### Tuning the lattice parameter c of SrAl2Si2 (P-3m1) by pressure

Using GPAW with r2SCAN, I looked for the pressure at which the lattice parameter c of SrAl2Si2 (P-3m1) came to 7.3199 Å, allowing a deviation of 0.0060 Å. I was limited to runs at 0, 1, 2 and 3 GPa, so no intermediate settings were tried.

At 0 GPa, the first result was 7.4519 Å. With the result too high, I used the fact that pressure usually shortens the lattice parameters to pick the side of the next step. 1 GPa gave 7.4068 Å.

The last two runs, joined by a straight line, pointed to about 2.9 GPa. The closest setting I could use was 3 GPa, and it gave 7.3231 Å. With that run inside the tolerance, the search was complete after three runs.